The runs below search 12 crystals that contain lead for one whose formation energy is -1.622 eV/atom, allowing 0.100 eV/atom either way. Each run covers one candidate and uses SevenNet-0 in SevenNet.

The table below lists the mean atomic mass of each candidate, which was known before the search began.

```
candidate,mean atomic mass (u)
Pb4Se3S (Pm-3m),137
Sr2ZrPbO6 (P4mm),57
CrHgPb2S4 (P4/mmm),99
Mn4Co8PbSb3 (Pm-3m),79
La2HfPbO6 (R-3),76
LiLaPbP2 (Pmmm),83
SrZr2PbO6 (P4mm),57
Ge9Pb (R3m),86
SrTi2PbO6 (I4mm),49
ScPb2BiO6 (Imm2),76
HfFePb (P-62m),147
Si3PbO8 (Immm),35
```

Within crystals that contain lead, previous results show a link between the two properties: a higher mean atomic mass mostly means a higher formation energy. The next candidate is chosen with this in mind.

The search begins with SrZr2PbO6, which gives -2.836 eV/atom. To bring the result up, the search picks a crystal with a higher mean atomic mass: Ge9Pb (86 u). It gives 0.066 eV/atom. To bring the result down, the search picks a crystal with a lower mean atomic mass: ScPb2BiO6 (76 u). It gives -1.644 eV/atom. It matches the target of -1.622 eV/atom, so the search ends here.